# Finding the biaxial strain in the (001) plane that gives ZnGa2Se4 (Ama2) the wanted minimum direct gap

To find out at which biaxial strain in the (001) plane the minimum direct gap of ZnGa2Se4 (Ama2) equals 0.884 eV within 0.005 eV, a series of AM05 runs was made in SIESTA 5.4.2. All geometries were relaxed with PBEsol first, and the values here were calculated on those. Runs exist for -1, -0.5, 0, +0.5 and +1 % and for no other settings.

A first calculation at 0 % comes out at 0.958 eV.
This is too high. A single run can't tell us which way to move, so the next run is at -1 %, giving 0.974 eV.
That moved away from the target, so we switch to the other side and try +0.5 %, which gives 0.920 eV.
A straight line through the last two runs reaches the target at about +1.50 %. The nearest available setting is +1 %, which gives 0.881 eV.
It is within the tolerance, so the search is done after four runs.

To keep track, the runs above are listed again in the table, in the same order in which they were made.

```
strain (%)  minimum direct gap (eV)
0                             0.958
-1                            0.974
0.5                           0.920
1                             0.881
```